At which pressure does the maximum zone-centre phonon frequency without LO shift of Ge (P6_3/mmc) reach 297.1 cm⁻¹, within 1.0 cm⁻¹? Calculations with PET-OMAD-S in UPET 0.3.1 answer this. Only the settings 0, 1.5, 3 and 6 GPa are available for the runs, so the answer has to be one of these.

We start at 6 GPa. The result is 310.6 cm⁻¹. Next comes 3 GPa, which gives 297.2 cm⁻¹. It is chosen because the first run, made at the extreme setting, gave a value that was too high, so only settings on the opposite side are left to try. That result is close enough to 297.1 cm⁻¹, and the search stops after two runs.